# Searching crystals that contain germanium for a target effective hole mass

Using VASP at the PBEsol level, we looked for a crystal among 15 crystals that contain germanium whose effective hole mass is 0.438 mₑ, within 0.060 mₑ, one calculation at a time. Previous calculations provide the band gap for every candidate, listed below.

| candidate | band gap (eV) |
|---|---|
| ZrSiGeSnO8 (Pm) | 1.798 |
| HfGeSn2O8 (I-4m2) | 0.676 |
| Cd2SiGeP4 (I-4) | 1.257 |
| AlGeP (P3m1) | 0.621 |
| HfGeSn2P4 (Cm) | 0.351 |
| GeSnS2 (Cmc2_1) | 0.559 |
| Si3GeO8 (P3m1) | 4.747 |
| ZrGe2SnO8 (P2/m) | 1.251 |
| GeAs2CO (Cc) | 0.663 |
| Ge2PbTe3 (P-3m1) | 0.352 |
| MgGe2SnN4 (Cm) | 0.827 |
| Si8GeSnC10 (R3m) | 0.736 |
| CsGeI2Br (Cm) | 0.659 |
| TiGeO4 (Pmn2_1) | 1.610 |
| Zr4NiPt3Ge4 (R3m) | 0.886 |

Earlier results for crystals that contain germanium suggest that the effective hole mass is mostly larger where the band gap is larger, and the search uses this as a guide. First up is Zr4NiPt3Ge4: its effective hole mass comes out at 0.504 mₑ. The result is above the target, so we moved to Si8GeSnC10, whose band gap is smaller at 0.736 eV. It gives 0.615 mₑ. Si8GeSnC10 does not follow the rule of thumb: its result lies further from the target, so the band gap alone is not enough. We continued. We need a lower value, so we choose Ge2PbTe3, with a smaller band gap of 0.352 eV. Its result is 0.060 mₑ. Linearly, the target should lie at a band gap of about 0.614 eV. The nearest remaining crystal is AlGeP (0.621 eV), which gives 0.160 mₑ. The value is too low, so the next candidate, GeAs2CO, has a larger band gap (0.663 eV). It yields 0.448 mₑ. That identifies the crystal sought, and no further candidates are needed.